The biaxial strain in the (0001) plane is sought at which TiMoSe2S2 (P-6m2) has a volume per atom of 18.695 Å³ within 0.040 Å³. Each run is a PBE+D3(BJ) calculation in VASP 6.6.1. Settings other than -3, -2, -1 and 0 % are not available.

At 0 %, the first result is 18.997 Å³. The current value is too high. It is known that stretching a crystal usually gives it more volume, so the search moves to -1 % and obtains 18.718 Å³. The result is within the tolerance, so the search stops here, after two runs.